Matching a required band gap within a set of crystals that contain gallium

Among 13 crystals that contain gallium, a crystal with a band gap of 1.4 eV, within 0.1 eV, was sought. Candidates were calculated one after another using LDA in SIESTA 5.4.2.

Values of mean atomic mass, available in advance for all candidates, are listed here.

| candidate | structure | mean atomic mass (u) |
|---|---|---|
| GaAuO2 | R3m | 75 |
| Ga2Pd | antifluorite | 82 |
| Ga3InAs2P2 | Cm | 67 |
| Ca3Ga2Cl2O5 | I4/mmm | 34 |
| GaCu2BiO4 | P-3m1 | 59 |
| GaInP2 | P3m1 | 62 |
| Ga2InAs3 | Cm | 80 |
| Ga2Sb3AsN4 | Imm2 | 64 |
| GaIn3TeSe3 | Cm | 97 |
| Ga4SbAs3 | R3m | 78 |
| GaAgTe2 | I-42d | 108 |
| Sc2Ga2InN5 | Imm2 | 41 |
| SrGa2Ir3 | P6/mmm | 134 |

In earlier results for crystals that contain gallium, a smaller band gap was mostly found where the mean atomic mass was higher. This trend guided the search. For the first candidate, Ga3InAs2P2, the calculated band gap was 0.7 eV. To bring the value up toward the target, Sc2Ga2InN5 was taken next for its lower mean atomic mass of 41 u. The result was 1.4 eV. This crystal was accepted as the one sought, which ended the search.